Volume per atom of WO3 (ReO3 type) and the strain along [111] under uniaxial stress required for a given value

The volume per atom of WO3 (ReO3 type) is to be brought to 13.79 Å³, within 0.01 Å³, by adjusting the strain along [111] under uniaxial stress. Each run is a PBE calculation in CP2K 2026.2. The available runs are limited to the settings -2.4, -1.2, 0, +1.2 and +2.4 %.

Starting at -1.2 %, one obtains 13.75 Å³. It is known that stretching a crystal usually gives it more volume. With the current value too low, the appropriate next setting is therefore +1.2 %, giving 13.85 Å³.

Drawing a straight line through the two latest results gives roughly -0.2 %. The run is made at 0 %, the nearest available, and returns 13.80 Å³. The result meets the target within the tolerance, and the search stops here, after three runs.